## Choice of the biaxial strain in the (0001) plane for a given mean nearest-neighbour distance of InCuSe2 (R-3m)

The aim is to find the biaxial strain in the (0001) plane at which InCuSe2 (R-3m) has a mean nearest-neighbour distance of 2.750 Å, to within 0.003 Å. Calculations use HSE06 in the unnamed code. The choice of setting is limited to -1.5, 0, +1.5 and +3 %.

First run: 0 %, giving 2.716 Å.

The current result is too low. It is known that stretching a crystal usually moves its atoms apart. This points to +1.5 %, which gives 2.734 Å.

A linear estimate from the last two runs puts the target near +2.8 %. We run at +3 %, the closest setting, and get 2.752 Å.

This value is within the tolerance of the target. The search took three runs in total.